Among 13 crystals that contain calcium, one with an elastic constant C11 of 112.79 GPa (tolerance 7.00 GPa) is wanted. Candidates are calculated singly with PET-OMat-S in UPET 0.3.1. The table lists the mean nearest-neighbour distance of each candidate, taken from earlier calculations.

```
candidate,mean nearest-neighbour distance (Å)
CaPt2 (cubic Laves),2.881
Ca3SiN (Pm-3m),2.602
CaCr4CoO8 (F-43m),2.032
CsCaCl3 (cubic perovskite),2.961
CaPd2 (cubic Laves),2.894
Ca2TiCoO6 (P4/mmm),2.042
CaCuGeSe3 (P-6),2.569
CaTlF3 (cubic perovskite),2.443
Ba2Ca2HgPd3O8 (P4/mmm),2.190
CaLiGa (P-6m2),2.935
BaCa2S3 (P-3m1),2.947
Ca2MnCuO6 (P4/mmm),2.059
Ca2Pb3Sb3 (P-4m2),3.404
```

Among crystals that contain calcium, a larger mean nearest-neighbour distance has mostly gone with a lower elastic constant C11 in earlier results. The search uses this to pick candidates. First, Ba2Ca2HgPd3O8 is calculated, giving an elastic constant C11 of 201.60 GPa. The result is above the target. We move to a larger mean nearest-neighbour distance and try Ca3SiN (2.602 Å), which gives 110.29 GPa. This is the crystal the search was looking for.